This section looks for a mean nearest-neighbour distance of 1.985 Å among 13 crystals of space group Cmcm, with a tolerance of 0.040 Å. Calculations use PBEsol in GPAW and are done one by one. The table below gives the known mean atomic mass for each candidate.

\begin{tabular}{lr}
\hline
candidate & mean atomic mass (u) \\
\hline
MgAg2 & 80.02 \\
CsSn & 125.81 \\
CsSi & 80.50 \\
YAl2Ni & 50.39 \\
FeB & 33.33 \\
NaBBr4 & 58.90 \\
WB & 97.33 \\
InSb & 118.29 \\
HfSi2 & 78.22 \\
CsGe & 102.77 \\
SrCuBiS3 & 76.05 \\
Ta2WC3 & 96.96 \\
MgSn2O5 & 42.71 \\
\hline
\end{tabular}

In earlier results for crystals of space group Cmcm, mean atomic mass and mean nearest-neighbour distance mostly rise together. We pick candidates with this in mind.

The search begins with CsSi. The calculated mean nearest-neighbour distance is 3.010 Å. To bring the value down, a crystal with a lower mean atomic mass is chosen. This is FeB (33.33 u), which gives 1.967 Å. This is the crystal sought. The search ends after two runs.